**Screening crystals that contain silicon for a desired bulk modulus**

Among 8 crystals that contain silicon, one with a bulk modulus of 97 GPa within 4 GPa is sought. Candidates are calculated one after the other with PET-OMAD-S using UPET 0.3.1. Values of the volume per atom, obtained in earlier calculations, are available for all candidates and are given below.

\begin{tabular}{lrr}
\hline
candidate & structure & volume per atom (Å³) \\
\hline
Ti2Pt2SiGe & P-4m2 & 16.931 \\
Si4Ge3C & P-43m & 17.906 \\
ScVSiGe & P2\_1 & 15.547 \\
YNbBe2SiGe & P3m1 & 14.895 \\
HfTiSi4 & P2/c & 14.849 \\
Si7Pb & Pm & 21.967 \\
Si3Sn & P3m1 & 23.247 \\
W4SiGe7 & Imm2 & 14.713 \\
\hline
\end{tabular}

For crystals that contain silicon, previous results suggest that the volume per atom and the bulk modulus tend to move in opposite directions: those with a larger volume per atom mostly have a lower bulk modulus. This serves as a guide in the present search. The search begins with W4SiGe7, for which the calculation gives 190 GPa. This value is too high, so a crystal with a larger volume per atom is considered next: Si7Pb, whose volume per atom is 21.967 Å³. It gives 74 GPa. Since the result falls short of the target, the next candidate is chosen with a smaller volume per atom. This is Si4Ge3C, with a volume per atom of 17.906 Å³, and its calculation yields 99 GPa. With this result, the crystal sought has been found, the target of 97 GPa having been met after three runs.